### Search over thickness of a film with (110) faces for a chosen mean nearest-neighbour distance of NiCu (P4/mmm)

Question: at which thickness of a film with (110) faces does the mean nearest-neighbour distance of NiCu (P4/mmm) reach 2.427 Å, within 0.003 Å? I answer it with PBEsol calculations in Quantum ESPRESSO. My calculations are restricted to 3.5, 7, 10.5 and 14 Å, so the answer has to come from those runs.

The first setting I try is 10.5 Å. Result: 2.442 Å.

Too high, and the direction is unknown after one run. Second run at 7 Å: 2.426 Å.

That is within the tolerance, so I stop here after two runs.